At which biaxial strain in the (001) plane does the mean nearest-neighbour distance of Mo4Te3Se5 (Pm) come to 2.5673 Å, within 0.0004 Å? We answer this with calculations using PBE+D3(BJ) in GPAW. Runs are possible only at -1.5, -1, -0.5 and 0 %, and the search therefore stays within this set.

The first run, at -1.5 %, gives 2.5644 Å. So far the value is too low. We know that stretching a crystal usually moves its atoms apart. The next run therefore uses -0.5 % and returns 2.5698 Å. A straight line through the two latest runs points to about -0.96 %. The closest available setting, -1 %, returns 2.5671 Å. This lies within the tolerance, and the search ends after three runs.